At which share of Sc replaced by Al does the volume per atom of Y2Sc3InN6 (C2/m) reach 12.5 Å³, within 0.1 Å³? Calculations with PBEsol in VASP 6.6.1 answer this. No settings other than 0, 33.3, 66.7 and 100 % are available for runs.

The search starts at 66.7 %, with a result of 11.6 Å³. The result lies below the target, and a single run gives no direction. The run at 33.3 % gives 12.0 Å³. Not far enough yet. A run further on, at 0 %, yields 12.5 Å³. This meets the target within the tolerance. The search ends after three runs.